We want the lattice parameter a of Cd3Se2S (Cmc2_1) to equal 12.5321 Å, within 0.0080 Å. The setting we vary is the share of Cd replaced by Mg. Each run is an LDA calculation in SIESTA 5.4.2. Keep in mind that only a few settings are available. They are 0, 33.3, 66.7, 83.3 and 100 %.

At 100 %, the first calculation yields 12.4508 Å. A result that is too low at the outermost setting leaves only one direction open. The subsequent run therefore used 83.3 %, for which the value was 12.4612 Å. We moved in the right direction, but not far enough. The next run is further on, at 66.7 %. It gives 12.4694 Å. The direction was correct, but the step was too small. So we try 33.3 %. The result is 12.5280 Å. That is what we wanted. The target of 12.5321 Å is reached within the tolerance, and the search ends after four runs.